Our goal is a Young's modulus of 136 GPa, within 10 GPa, and the candidates are 13 crystals that contain tantalum. Each is calculated separately with PET-OMAD-S using UPET. Before the search begins, it helps to recall the volume per atom of each candidate, which earlier calculations have already provided. These values are given in the following table.

| candidate | volume per atom (Å³) |
|---|---|
| Ta6SnSb (Pm-3) | 18.05 |
| TaNbAs2 (R-3m) | 17.81 |
| TaWMoAs3 (P3m1) | 16.20 |
| TiTaNbC3 (I4mm) | 10.65 |
| TaCo2Ru (P4/mmm) | 12.53 |
| TaNbN2 (Pmc2_1) | 12.68 |
| Ta2NbC3 (P-3m1) | 10.97 |
| TaO (Pm-3m) | 12.23 |
| HfTi2TaSi8 (Pm) | 14.56 |
| HfTaC2 (P4/nmm) | 11.52 |
| ZrTaN2 (P-6) | 11.85 |
| TaGe (rock salt) | 17.53 |
| HfTi2TaSi4 (Pm) | 15.13 |

The choice of candidates is guided by what earlier results show for crystals that contain tantalum, namely that those with a larger volume per atom mostly have a lower Young's modulus.

For the first candidate, HfTi2TaSi4, the Young's modulus is found to be 248 GPa.

Since the value lies above the target, we turn to a crystal with a larger volume per atom, namely TaNbAs2 with 17.81 Å³, and obtain 104 GPa.

A linear estimate from the last two results places the target at a volume per atom of roughly 17.21 Å³. Among those left, TaGe, with 17.53 Å³, is nearest, and its result is 133 GPa.

Because this result meets the target of 136 GPa within the tolerance, this crystal is the one the search was after.